The question here is at which share of Cl replaced by I the volume per atom of Ca6As2Br3Cl3 (P-4m2) reaches 30.18 Å³, within 0.20 Å³. I answered it with SevenNet-l3i5 calculations in SevenNet. Results can be computed for 0, 33.3, 66.7 and 100 %, but not for any other setting.

I started at 0 %. This gives 28.89 Å³. The first result, taken at the outermost setting, was under the target. The search can only move one way from there, so 33.3 % followed, giving 30.26 Å³. This value is close enough to 30.18 Å³. No further runs are needed.